The goal is a crystal with a maximum lasting d-shell moment of 3.2 μB, within 0.1 μB, from a pool of 10 crystals that contain tellurium. Calculations with PBEsol+DMFT, run in w2dynamics, check the candidates one by one. Before these calculations, the crystal structures were relaxed with r2SCAN+rVV10. The DMFT results are for the paramagnetic state at 600 K. Earlier calculations supply one number per candidate, the maximum instantaneous d-shell moment:

| candidate | structure | max. instantaneous moment of a d shell (μB) |
|---|---|---|
| MoSnTe4 | P-6m2 | 1.80 |
| Ti2TeSe2S | P3m1 | 1.53 |
| TiMoTe2S2 | P3m1 | 1.78 |
| Ga2Fe2Te5 | P-3m1 | 3.88 |
| Pt2MoTe3Se3 | P3m1 | 2.12 |
| TiPt2Te3Se3 | P3m1 | 1.52 |
| VTe2 | P6_3mc | 2.15 |
| Mo2Te2SeS | P3m1 | 1.77 |
| MnTe2 | P6_3mc | 3.48 |
| MoTe2 | CdI2 type | 1.84 |

Earlier results for crystals that contain tellurium show that those with a larger maximum instantaneous d-shell moment mostly have a larger maximum lasting d-shell moment. This guides the choice of the next candidate.

We begin with VTe2. Its maximum lasting d-shell moment comes out as 1.1 μB. Since the result is too low, the search turns to MnTe2, whose maximum instantaneous d-shell moment is larger at 3.48 μB. Its result is 3.3 μB. This is the crystal the search was looking for, found after two runs.